Goal: find the share of Si replaced by As at which the lattice parameter c of ZrTiSi4 (F222) reaches 8.7447 Å, within 0.0020 Å. Calculations with PBEsol in VASP 6.6.1 are used to answer this. Of all possible settings, only 0, 4.17, 6.25 and 25 % can be used in a run.

First run at 0 %: 8.7308 Å. Undershoot on run one, taken at the limit of the settings. Moving inward to 6.25 %, the value is 8.7440 Å. That is within tolerance, so the search stops here.